The study seeks the strain along [0001] under uniaxial stress at which MgCd5Te3Se3 (P3m1) has a volume per atom of 30.87 Å³, within 0.01 Å³. We run PET-OMAD-S in UPET 0.3.1 to find it. Runs are available at -1, -0.5, 0, +0.5 and +1 % and at no other setting.

The first run, at 0 %, gives 30.93 Å³. The value so far is too high. Since stretching a crystal usually gives it more volume, the search moves to −0.5 %, which gives 30.87 Å³. The result lies within the tolerance, which ends the search after two runs.